The question is which of 14 crystals of four elements has a Young's modulus of 52 GPa, within 4 GPa. The Young's modulus was calculated for one candidate at a time, with SevenNet-l3i5 in SevenNet 0.13.0.

For each candidate, the mean nearest-neighbour distance from earlier calculations is as follows.

| candidate | structure | mean nearest-neighbour distance (Å) |
|---|---|---|
| CdHgTeS | P3m1 | 2.645 |
| Cd2Hg2SeS3 | Cm | 2.603 |
| Ga2In4As5P | Cm | 2.562 |
| MgZn2CdTe4 | P3m1 | 2.734 |
| ScIn3Si4O14 | C2 | 1.731 |
| ScVSi2S2 | P4mm | 2.567 |
| Cd4TeSeS2 | Cm | 2.628 |
| Ta2NbAs2P | Pm | 2.556 |
| HfGeN2O | Cm | 1.858 |
| MgZn4Te2Se3 | R3m | 2.551 |
| SrPbS2O6 | Pm | 1.769 |
| HfNiIrSi2 | Cccm | 2.417 |
| BeCdSeS | Pmm2 | 2.305 |
| ZrTiSn2O6 | R3m | 2.028 |

Earlier results for crystals of four elements show that those with a larger mean nearest-neighbour distance mostly have a lower Young's modulus, and this is used to guide the choice of candidates.

Starting with Cd2Hg2SeS3, the result is 39 GPa.

Too low, so MgZn4Te2Se3 was next, as its mean nearest-neighbour distance of 2.551 Å is smaller. The result was 51 GPa.

This crystal is therefore the one that was sought.